Exercise: setting the volume per atom of CaTiO3 (cubic perovskite) by changing the pressure

The goal is to find the pressure that brings the volume per atom of CaTiO3 (cubic perovskite) to 11.320 Å³, with a tolerance of 0.020 Å³. Each run is a PBEsol calculation in GPAW. In this exercise, calculations are limited to 0, 1.5, 3 and 6 GPa.

The first run, at 6 GPa, gives 11.069 Å³. We move to 1.5 GPa, since the value so far is too low and pressure lowers the volume per atom. This run gives 11.314 Å³. That meets the target of 11.320 Å³ within the tolerance, and the search ends.